Screening crystals that contain tungsten for a crystal with a given formation energy

Using PBEsol in Quantum ESPRESSO, we calculate the formation energy of 12 crystals that contain tungsten one by one until a value of -2.0753 eV/atom, within 0.0700 eV/atom, turns up. Earlier calculations give the following values of mean nearest-neighbour distance for the candidates:

```
candidate,structure,mean nearest-neighbour distance (Å)
TaW2Mo,P4mm,2.74
VW2N3,R32,2.12
WMoO6,P4/nmm,1.81
WMoC,Pca2_1,2.09
W2MoSi4Ge2,C2,2.57
TiWN2,P4/mmm,2.13
VWCN,I-4m2,2.08
WSi,WC type,2.51
WMoO4,P2_1/c,1.96
ZrWMo2N4,P2/m,2.17
GaInCu2W4O16,C2,1.89
AlWAsC,P3m1,2.13
```

The choice is guided by earlier results for crystals that contain tungsten, where a larger mean nearest-neighbour distance mostly went along with a higher formation energy.

The calculation for ZrWMo2N4, our first candidate, gives a formation energy of -0.8368 eV/atom. The last value is too high. A smaller mean nearest-neighbour distance points to WMoO6, at 1.81 Å, which gives -2.0777 eV/atom. With -2.0777 eV/atom, WMoO6 is close enough to -2.0753 eV/atom, and the search ends after two runs.